**Which of the crystals that contain tin has the required effective hole mass**

Target: an effective hole mass of 1.409 mₑ, within 0.050 mₑ, among 11 crystals that contain tin. Candidates were calculated one by one with r2SCAN in GPAW 26.7.0.

Previous calculations provide the band gap for every candidate, listed below.

| candidate | structure | band gap (eV) |
|---|---|---|
| Si3Sn3N8 | R3 | 2.0 |
| ZrHf3Sn4S16 | P2/m | 0.7 |
| TiSn3Se2S6 | C2 | 0.5 |
| SiGeSn2 | P-4m2 | 0.3 |
| Ti2SnPb3O9 | Cm | 2.7 |
| BeCdSn2As4 | I-42m | 0.3 |
| Si3SnO8 | Cmmm | 4.4 |
| SnPb2Te2Se | Imm2 | 0.4 |
| In2CdSnP4 | I-42m | 0.9 |
| Li2CdSnS4 | Pmn2_1 | 2.5 |
| Sn2O3 | P2_1/c | 1.5 |

Earlier results for crystals that contain tin suggest that the effective hole mass is mostly larger where the band gap is larger, and the search uses this as a guide. The search starts with In2CdSnP4, giving 0.169 mₑ. Since the value falls short, we chose Si3SnO8, with a larger band gap of 4.4 eV, and obtained 1.381 mₑ. This meets the target of 1.409 mₑ, so it is the crystal in question.